**The biaxial strain in its plane that gives Sb2Te2S (single layer) a chosen electron affinity**

This entry records a search for the biaxial strain in its plane at which Sb2Te2S (single layer) attains an electron affinity of 3.97 eV to within 0.03 eV, using PBE0@PBE in GPAW 26.7.0. The crystal structures used here had been relaxed beforehand with r2SCAN. For this question the available runs cover -2.4, -1.2, 0, +1.2 and +2.4 % only.

At -1.2 %, the starting point, the calculation yields 3.73 eV. The value is too low so far, and with a single data point the direction is not yet known. The second run, at 0 %, comes out at 3.87 eV.

Taking a straight line through the previous two runs, the target falls at about +0.9 %, and the closest setting that can be used, +1.2 %, produces 3.99 eV. This meets the target of 3.97 eV within the tolerance, and the search is complete.